At which biaxial strain in the (111) plane does the Fermi velocity of Li2InNi (F-43m) come to 6.66 ×10⁵ m/s, within 0.02 ×10⁵ m/s? We find out with PBEsol in VASP 6.6.1. We can run the calculation only at -2.4, -1.2, 0, +1.2 and +2.4 %.

The search starts at +1.2 %, with a result of 6.76 ×10⁵ m/s. The result lies too high. A single run cannot show the trend. We test -1.2 % and get 6.92 ×10⁵ m/s. Fit a straight line to the last two points. It predicts the target at about +2.7 %. At +2.4 %, the nearest setting, we obtain 6.66 ×10⁵ m/s. We are within the tolerance now, and the search stops after three runs.